Selecting from crystals of space group R3m that contain oxygen by band gap

The aim is to find, among 12 crystals of space group R3m that contain oxygen, one with a band gap of 0.882 eV, within 0.200 eV. Candidates are calculated one after another with PBE in CP2K. The structures come from an earlier relaxation with PBEsol. The known mean atomic masses of the candidates are listed below.

```
candidate,mean atomic mass (u)
CdGeCO,53.3
ScZnAuO4,53.0
CsLiTaNbO6,51.0
Li2V3MnO8,25.0
BaTiO3,46.6
MgSc3ZnAlO8,27.1
AlFeAs2O6,32.9
BaCaTi2O6,36.9
LiCd5O3F5,50.9
HfPbO2,104.4
RbLiTaNbO6,46.2
SrCa3Al6O13,25.1
```

Previous results for crystals of space group R3m that contain oxygen suggest a link: a higher mean atomic mass mostly comes with a smaller band gap. The choice of candidates follows this.

The first calculation, for BaCaTi2O6, gives 2.338 eV.

The result is above the target. A crystal with a higher mean atomic mass is next, CdGeCO at 53.3 u, and it gives 0.000 eV.

The last two results, on a straight line, point to a mean atomic mass of about 47.1 u. Among those left, BaTiO3 is closest with 46.6 u. Its result is 2.350 eV.

A linear estimate through the last two points gives a mean atomic mass of about 50.8 u. The nearest candidate still untried is LiCd5O3F5, at 50.9 u, and it gives 0.907 eV.

This is the crystal the search was aiming for.